**Search for the biaxial strain in the (001) plane that gives RuGe2 (Cmce) the wanted density**

Calculations with PET-MAD-S 1.6 (UPET) were used to establish which biaxial strain in the (001) plane brings the density of RuGe2 (Cmce) to 8.666 g/cm³, with a tolerance of 0.010 g/cm³. Only the settings -2, -1, 0, +1 and +2 % were accessible in the calculations.

The first run, at 0 %, gives 8.540 g/cm³.

So far the result is too low, and stretching a crystal usually lowers its density. The search therefore moves to -1 %, where the value is 8.603 g/cm³.

Next, -2 % is chosen as the available setting nearest to -2.0 %, where a straight line through the last two results meets the target. It gives 8.667 g/cm³.

Since this is within the tolerance, no further runs are needed, and the search is complete after three runs.